From 11 crystals of space group R3m, a crystal is to be identified whose minimum direct gap is 0.71 eV, within 0.06 eV. The minimum direct gap is obtained one candidate at a time from PBEsol+D3(BJ) calculations in SIESTA 5.4.2. The following table gives the mean atomic mass of all candidates, as known beforehand.

| candidate | mean atomic mass (u) |
|---|---|
| Mg3BeHg3Se7 | 88.3 |
| Ga2SeS | 62.6 |
| ZnCdSe2 | 83.9 |
| Mg4CdTeS4 | 46.5 |
| MgZnO2 | 30.4 |
| GaBSbP | 58.3 |
| InBSbP | 69.6 |
| GaCuTeS | 73.2 |
| ZnAlAsSe | 61.6 |
| AlBSbP | 47.6 |
| InTe | 121.2 |

Among crystals of space group R3m, the minimum direct gap has in earlier results mostly fallen as the mean atomic mass rises, and the search is guided accordingly. Starting with InTe, the calculated minimum direct gap is 0.30 eV. Since the value is too low, a candidate with a lower mean atomic mass is chosen, namely Mg3BeHg3Se7 (88.3 u). The calculation gives 0.27 eV. The value for Mg3BeHg3Se7 departs from the target, contrary to expectation from the mean atomic mass. Other factors evidently play a part. The search proceeds. To raise the result, the search moves to a lower mean atomic mass: InBSbP, with 69.6 u, gives 0.86 eV. A straight line through the last two results puts the target at a mean atomic mass of about 74.4 u. Of the crystals left, GaCuTeS comes nearest, with 73.2 u. It gives 0.70 eV. As this agrees with the target value of 0.71 eV within the tolerance, this crystal is the one sought.